Tuning the density of states near the Fermi level of Cu2As (P4/nmm) by thickness of a film with (100) faces

Calculations with r2SCAN in VASP 6.6.1 determine the thickness of a film with (100) faces at which the density of states near the Fermi level of Cu2As (P4/nmm) comes to 0.888 states/eV per atom, within 0.030 states/eV per atom. The available settings are limited to 3.8, 5.6, 7.5 and 9.4 Å.

The search starts at 7.5 Å, which gives 0.510 states/eV per atom. With the result too low and only one run so far, a second is made at 5.6 Å: 0.571 states/eV per atom. Still short of the target after a step in the right direction, the search moves on to 3.8 Å: 0.883 states/eV per atom. This lies within the tolerance of the target, so the search ends.